The question is which pressure gives AgInTe2 (I-42d) a lattice parameter c of 12.821 Å, within 0.020 Å. Runs at several settings with HSE06 in VASP 6.6.1 answer it. For reference, the available settings are 0, 1, 2, 3 and 4 GPa, and no others.

At 2 GPa, the first calculation yields 12.642 Å.
The value so far is too low. Since pressure usually shortens the lattice parameters, the next run moves to 1 GPa, which gives 12.732 Å.
The last two points define a straight line that meets the target at about 0.0 GPa. At 0 GPa, the closest available setting, the value is 12.830 Å.
That is close enough to the target of 12.821 Å, and the search stops here.